### Screening films with (110) faces by their surface energy

Which of 11 films with (110) faces has a surface energy of 0.66 J/m², within 0.06 J/m²? To find out, we calculate the surface energy with PBEsol in VASP 6.6.1, one candidate at a time.

Before starting, it helps to look at the mean nearest-neighbour distance of the candidates, which earlier calculations have already provided.

| candidate | crystal structure | film | mean nearest-neighbour distance (Å) |
|---|---|---|---|
| Ti2AlCu(110) | Pmmm | 4.6 Å | 2.5601 |
| CdAg(110) | CsCl type | 9.4 Å | 2.8802 |
| LiAgTe(110) | half-Heusler | 9.2 Å | 2.7525 |
| NiAg3(110) | P4/mmm | 8.0 Å | 2.6097 |
| Sc4AlN5(110) | I4/mmm | 4.4 Å | 2.0664 |
| YAl2N3(110) | Cmc2_1 | 10.0 Å | 1.9224 |
| MnAl2Cu(110) | P4/mmm | 4.0 Å | 2.5067 |
| VNiP(110) | half-Heusler | 7.6 Å | 2.2729 |
| GaP(110) | zinc blende | 17.3 Å | 2.3405 |
| HfTaB2(110) | P4/mmm | 7.0 Å | 2.2980 |
| CsCl(110) | rock salt | 12.2 Å | 3.3681 |

Among films with (110) faces, earlier results show that the surface energy is mostly lower when the mean nearest-neighbour distance is larger. This guided which candidate we tried.

We begin the search with CsCl(110) and obtain a surface energy of 0.20 J/m². That lies below the target, so we move to LiAgTe(110), which has a smaller mean nearest-neighbour distance of 2.7525 Å. The calculation gives 0.30 J/m². That is too low. The next candidate should have a smaller mean nearest-neighbour distance, so we choose Ti2AlCu(110), with 2.5601 Å, and obtain 1.91 J/m². A straight line through the last two results puts the target at a mean nearest-neighbour distance of about 2.7095 Å. Of the candidates left, NiAg3(110) comes nearest, with 2.6097 Å, and it gives 1.30 J/m². In all, four runs were made. Read together with the rule behind the search, their results put the mean nearest-neighbour distance of the wanted crystal between 2.6097 Å and 2.7525 Å. No remaining candidate has a mean nearest-neighbour distance in that range, so the search ends without a result. The closest was LiAgTe(110), at 0.30 J/m².